Which of 13 crystals of space group I4_1md has a band gap of 0.6 eV, to within 0.1 eV? The band gap is obtained candidate by candidate from LAK calculations in VASP. All structures had been relaxed with PBEsol prior to the calculations reported here. The following table gives the known mean atomic mass of every candidate.

| candidate | mean atomic mass (u) |
|---|---|
| BaInBi | 153.7 |
| NbP | 61.9 |
| TaVO4 | 49.3 |
| SnSiO4 | 35.1 |
| BaInAs | 109.0 |
| NbAs | 83.9 |
| WMoN | 97.9 |
| NbNO | 41.0 |
| NbVO4 | 34.6 |
| HfTiO4 | 48.4 |
| TaAlO4 | 45.3 |
| WSnO4 | 61.1 |
| SiGeO4 | 27.5 |

Earlier calculations on crystals of space group I4_1md indicate that mean atomic mass and band gap mostly move in opposite directions: a higher mean atomic mass usually accompanies a smaller band gap. The candidates are chosen accordingly.

1. Calculated first, WSnO4 has a band gap of 0.0 eV.
2. Since the result is too low, HfTiO4 is chosen next for its lower mean atomic mass (48.4 u). Its calculation yields 2.9 eV.
3. A result above the target calls for a crystal with a higher mean atomic mass. The next candidate, TaVO4 (49.3 u), gives 0.6 eV.

This crystal thus meets the target of 0.6 eV within the tolerance and ends the search after three runs.